Which of 9 films that contain selenium has a work function of 4.24 eV, within 0.05 eV? The work function is calculated for one candidate at a time with PBEsol in VASP. The table lists the mean nearest-neighbour distance of every candidate, taken from earlier calculations.

```
candidate,crystal structure,film,mean nearest-neighbour distance (Å)
Co3Se4(001),C2/m,10.6 Å,2.271
Bi2TeSe(11-20),R-3m,9.4 Å,2.892
Pb3SeS2(11-20),P-3m1,6.3 Å,2.877
NiSe(10-10),NiAs type,9.5 Å,2.427
PdTeSe(11-20),P3m1,7.9 Å,2.548
PdSeS(001),P2_1/c,11.1 Å,2.269
ScSe(001),–,"8 Å, Sc at the surface",2.610
PdSbSe(001),P2_13,12.6 Å,2.578
HfSnSe4(001),I4_1/a,6.9 Å,2.616
```

Previous work on films that contain selenium shows that their mean nearest-neighbour distances and work functions mostly move in opposite directions, which guides the selection.

The calculation for HfSnSe4(001), the first candidate, gives 5.86 eV.

This is too high, so a crystal with a larger mean nearest-neighbour distance is next: Bi2TeSe(11-20), with 2.892 Å. It gives 3.91 eV.

The last two results, joined by a straight line, reach the target at a mean nearest-neighbour distance of about 2.845 Å. Next comes Pb3SeS2(11-20), the closest left at 2.877 Å, which gives 4.23 eV.

With a value this close to the target of 4.24 eV, this crystal is the answer, found after three runs.